The aim here is to find the biaxial strain in the (100) plane at which Cd3PbSe4 (Cm) has a minimum direct gap of 1.584 eV, to within 0.006 eV. The runs were done with PW91 in SIESTA 5.4.2. The crystal structures were relaxed beforehand with LDA, a different method from the one used for the values here. Bear in mind that we can only look at -2.4, -1.2, 0, +1.2 and +2.4 %, since those are the settings for which runs can be done here.

The first run, at 0 %, gives 1.663 eV. Too high so far, and one point is not enough to choose a direction. The second run, at +1.2 %, gives 1.626 eV. A straight-line estimate through the last two runs lands at about +2.6 %. Since +2.4 % is the nearest available setting, that was run next, giving 1.582 eV. The search is finished: the result lies within the tolerance, reached in three runs.